### Search for a prescribed ionisation energy among films with (010) faces

Which of 9 films with (010) faces has an ionisation energy of 6.07 eV, within 0.06 eV? We calculate the ionisation energy one candidate at a time with PBEsol in SIESTA. Geometries come from an earlier relaxation with PBE.

Earlier calculations give the band gap of each candidate:

```
candidate	crystal structure	film	band gap (eV)
TaNbO5(010)	Cm	5.8 Å	2.3
ZrTiS4(010)	P2_1/m	7.5 Å	1.0
Ga2S3(010)	Cc	6.6 Å	2.0
SiGe(010)	Imm2	11.9 Å, H-capped	1.0
Sc2TaNbO8(010)	Cmmm	10.4 Å	1.8
Ta2O5(010)	Pmmn	6.6 Å	1.7
ZrTiO4(010)	P2_12_12	7.7 Å	2.6
YTaO4(010)	C2/c	11.1 Å	3.6
CaF2(010)	Pnma	5.5 Å	7.0
```

For films with (010) faces, earlier results link a larger band gap mostly to a higher ionisation energy. This guides the selection. The calculation begins with ZrTiO4(010) and yields 6.30 eV. Too high. A smaller band gap is needed, so TaNbO5(010) (band gap 2.3 eV) is calculated, giving 6.07 eV. This crystal fulfils the requirement, and the search is complete after two runs.